### Search for a target shear modulus among crystals of space group P-6m2

The search seeks, among 9 crystals of space group P-6m2, one with a shear modulus of 37.9 GPa to within 4.0 GPa, calculating each candidate in turn with PET-OMat-S in UPET. The mean nearest-neighbour distance of each candidate, known from earlier calculations, is listed below.

```
candidate    mean nearest-neighbour distance (Å)
Sc2TlBi3                                   3.059
NaScNi4Si2                                 2.441
Sc2GaBi3                                   2.999
Ti4AlInC2                                  2.330
Cr4GaSiC2                                  2.119
Ag3Rh                                      2.836
Sc2InBi3                                   3.043
NbCo6Si2Ge4                                2.411
MgMn6Ge3Sn3                                2.638
```

Candidates are selected according to a trend among crystals of space group P-6m2: earlier results show that a larger mean nearest-neighbour distance mostly goes with a lower shear modulus.

Starting with Sc2TlBi3, the result is 4.5 GPa. Too low, so the search turns to a smaller mean nearest-neighbour distance, choosing Ag3Rh (2.836 Å), which gives 39.1 GPa. This crystal is therefore the one sought, and the search ends.